## Finding a crystal with a target band gap among films that contain scandium

The task: find, among 11 films that contain scandium, a crystal whose band gap comes within 0.10 eV of 1.75 eV. VASP computes one candidate after the other with PBEsol. Each candidate's mean nearest-neighbour distance comes from earlier calculations and appears in the table below.

| candidate | crystal structure | film | mean nearest-neighbour distance (Å) |
|---|---|---|---|
| Y2ScInN4(11-20) | R-3m | 8.4 Å | 2.2183 |
| CsScF4(100) | I-4m2 | 16.2 Å | 2.0920 |
| ScGaInN3(11-20) | P3m1 | 4.8 Å | 2.0683 |
| ScHf5(10-10) | P-62m | 14.3 Å | 3.0302 |
| ScZnInO4(11-20) | R3m | 3.4 Å | 1.9600 |
| Sc4InN5(100) | C2/m | 18.4 Å | 2.1457 |
| Y2ScS3(001) | – | 8 Å, Y at the surface | 2.5654 |
| ScIn3O6(0001) | – | 10 Å, Sc at the surface | 2.0791 |
| ScTaO4(100) | I-4m2 | 7.8 Å | 1.9397 |
| ScPd3(111) | Cu3Au type | 6.8 Å | 2.7494 |
| ScAlN2(11-20) | P3m1 | 5.0 Å | 1.8914 |

For films that contain scandium, earlier results link the two properties in opposite directions: where the mean nearest-neighbour distance is larger, the band gap is mostly smaller. That pattern steers the search.

For Sc4InN5(100), the first candidate, the calculation returns 0.00 eV.

That is too low, so we pick a crystal with a smaller mean nearest-neighbour distance: ScAlN2(11-20), with 1.8914 Å. It gives 1.76 eV.

This crystal fits the target, and the search finishes after two runs.